At what strain along [110] under uniaxial stress does K2S (antifluorite) reach a transverse strain of -0.468 %, within 0.040 %? I addressed this with a series of r2SCAN calculations in VASP. Calculations can be carried out only at the following settings: -1.5, -0.75, +0.75 and +1.5 %.

I started the search at -1.5 %, which gave 0.446 %.

It is known that a crystal that is stretched in one direction usually shrinks across it. As my value so far was too high, I moved to -0.75 %, where the calculation gave 0.218 %.

A linear estimate from the last two runs places the target near +1.51 %. I therefore ran at +1.5 %, the closest setting available, and obtained -0.445 %.

The result agrees with the target within the tolerance, and the search was complete after three runs.